# Locating a given maximum atomic spin moment among sheets that contain manganese

Out of 8 sheets that contain manganese, the search looks for one with a maximum atomic spin moment of 3.982 μB ± 0.050 μB. Each candidate is calculated in turn with LDA in GPAW.

Each candidate's mean nearest-neighbour distance has already been calculated. The values are given in the table below.

| candidate | mean nearest-neighbour distance (Å) |
|---|---|
| MnSnP2Se5S | 2.269 |
| MnGe2Te4 | 2.680 |
| MnSnP2S6 | 2.168 |
| MnSnP2SeS5 | 2.179 |
| MnGe2Se4 | 2.491 |
| MnGe2S4 | 2.345 |
| MnSnP2Se6 | 2.322 |
| MnSnP2Se4S2 | 2.235 |

In earlier results for sheets that contain manganese, the maximum atomic spin moment was mostly smaller when the mean nearest-neighbour distance was larger. This tendency is used to select among the candidates. The search starts with MnSnP2Se5S, which gives 3.913 μB. Since the result is below target, MnSnP2Se4S2 is chosen for its smaller mean nearest-neighbour distance of 2.235 Å. It gives 3.922 μB. Too low, so the search moves to a smaller mean nearest-neighbour distance. MnSnP2SeS5, with 2.179 Å, gives 3.953 μB. With this result the target of 3.982 μB is met within the tolerance, and this crystal is therefore the answer.